This section describes how I searched 11 crystals that contain fluorine for a density of 5.59 g/cm³ (within 0.20 g/cm³), computing the density for each candidate in turn with LDA in ABINIT 10.8.3.

I used the already known mean atomic masses of the candidates, collected in the following table.

```
candidate                  mean atomic mass (u)
CaF2 (Pmc2_1)                                26
BaF2 (P6_3/mmc)                              58
KMgF3 (cubic perovskite)                     24
CaF2 (CdI2 type)                             26
PbF2 (fluorite)                              82
CsCaF3 (cubic perovskite)                    46
CdF2 (fluorite)                              50
ScF3 (ReO3 type)                             25
BaLiF3 (cubic perovskite)                    40
BaBrF (P4/nmm)                               79
EuF2 (fluorite)                              63
```

In earlier results for crystals that contain fluorine, the ones whose mean atomic mass is higher mostly have a density that is higher. This trend, which I apply only within crystals that contain fluorine, guided the choice.

For the first candidate, KMgF3, the calculation gives 3.33 g/cm³.

Because this is too low, I picked CdF2 next, with a higher mean atomic mass (50 u). The calculation yields 6.72 g/cm³.

Drawing a straight line through the two most recent results gives a mean atomic mass of roughly 41 u. I therefore calculated BaLiF3 (40 u), the nearest candidate left, and obtained 5.67 g/cm³.

The search therefore ends here, with this crystal as the one sought.